Among 13 crystals of space group I4/mmm, we search for one with a density of 9.352 g/cm³ within 0.300 g/cm³. Candidates are computed one by one using MACE-MPA-0 in MACE.

The table below lists the known mean atomic mass of every candidate.

| candidate | mean atomic mass (u) |
|---|---|
| NbNi2Si2 | 53.29 |
| ZrRu2N3 | 55.90 |
| Rb2K2Br2O | 60.71 |
| GaNi7P2 | 54.25 |
| FePb2N2 | 99.65 |
| TaNb2C3 | 67.13 |
| HoIr2Sn2 | 157.36 |
| Sc3Ga2N5 | 34.43 |
| RuGe2 | 82.11 |
| ScCu3 | 58.90 |
| SrMnSi2 | 49.68 |
| Ca3Ru2O7 | 36.20 |
| Hf2Cd | 156.46 |

Guided by earlier results for crystals of space group I4/mmm, in which a higher mean atomic mass mostly accompanies a higher density, the search picks candidates accordingly.

We begin with Ca3Ru2O7, obtaining 4.770 g/cm³. Since the value is too low, FePb2N2 is tried next, having a higher mean atomic mass of 99.65 u. It yields 9.497 g/cm³. With this, the crystal sought is found after two runs.